The task here is to find the biaxial strain in its plane at which C (single layer) has a mean nearest-neighbour distance of 1.45 Å, allowing 0.01 Å either way. The calculations use r2SCAN in VASP. The settings at which I am able to carry out runs are -1, 0, +1 and +2 %.

A run at 0 % comes first, and it yields 1.42 Å. My result is too low at this point. Since stretching a crystal usually moves its atoms apart, the next setting should be +2 %. It gives 1.45 Å. That is close enough to the target of 1.45 Å, and I stop after two runs.